The task for YNi (Pnma) is to find the thickness of a film with (001) faces that brings its mean nearest-neighbour distance to 2.639 Å, within 0.003 Å, using MACE-MPA-0 calculations in MACE 0.3.16. We can run at 5.4, 8.1, 10.8 and 13.5 Å, with nothing in between.

A first run is made at 13.5 Å and gives 2.669 Å.

With the starting run at the edge of the range and its value too high, all remaining candidates lie on one side. Result for 8.1 Å: 2.641 Å.

This meets the tolerance. Search finished.